## Tuning the biaxial strain in the (0001) plane to reach a chosen mean nearest-neighbour distance in MgNi2O3 (P-3m1)

Which biaxial strain in the (0001) plane brings the mean nearest-neighbour distance of MgNi2O3 (P-3m1) to 2.0762 Å? We accept anything within 0.0010 Å. To find out, we run PBEsol in VASP. The catch is that runs exist for -3, -2, -1 and 0 % and for nothing in between.

First try: 0 %. That gives 2.0836 Å. Right now we are too high. From physics, stretching a crystal usually moves its atoms apart. So the next run should use −2 %. That run gives 2.0676 Å.

Use the last two points for a linear estimate. That gives about −0.9 %. The available setting nearest to it is −1 %, with 2.0758 Å. That is close enough to the target. The search took three runs.